### Target minimum direct gap of Ga3AlN4 (P-43m): scan over biaxial strain in the (110) plane

Calculations with LDA in VASP 6.6.1 were run for Ga3AlN4 (P-43m) to find the biaxial strain in the (110) plane giving a minimum direct gap of 1.98 eV, within 0.03 eV. Only the settings 0, +1, +2 and +3 % were accessible to the calculations.

At 0 %, the first calculation gave 2.53 eV. The first result, obtained at the end of the available range, was too high. Only one direction was left to search, and +1 % was tried next. It gave 2.36 eV. From the last two runs, a linear estimate placed the target near +3.2 %. We used the closest available setting, +3 %, and obtained 1.99 eV. This met the requirement, and no further runs were made.